Target: a volume per atom of 11.98 Å³ for MnNi2Ge (Heusler), give or take 0.04 Å³. The setting to find is the pressure. Calculations are done with SevenNet-0 in SevenNet 0.13.0. The available settings are 0, 2.5, 5, 7.5 and 10 GPa. There are no runs at any other setting.

At 0 GPa, the result is 12.17 Å³.

The value so far is too high. Since pressure lowers the volume per atom, the next setting to try is 2.5 GPa, on the side that this points to. It gives 11.96 Å³. This lies within the tolerance of the target, and the search is done.